### Density of Zr3Hf2O10 (I4/mmm) as a function of biaxial strain in the (001) plane

The aim is to find the biaxial strain in the (001) plane for which Zr3Hf2O10 (I4/mmm) has a density of 7.87 g/cm³, with a tolerance of 0.01 g/cm³. Each run is a calculation with MACE-MPA-0 in MACE. Calculations are available only at the following settings: -1.5, -1, -0.5 and 0 %.

Starting at −1.5 %, we obtain 8.00 g/cm³. At this point the result is too high. It is known that stretching a crystal usually lowers its density. The search therefore continues with −0.5 %, and the value becomes 7.87 g/cm³. This meets the target within the tolerance. In total the search took two runs.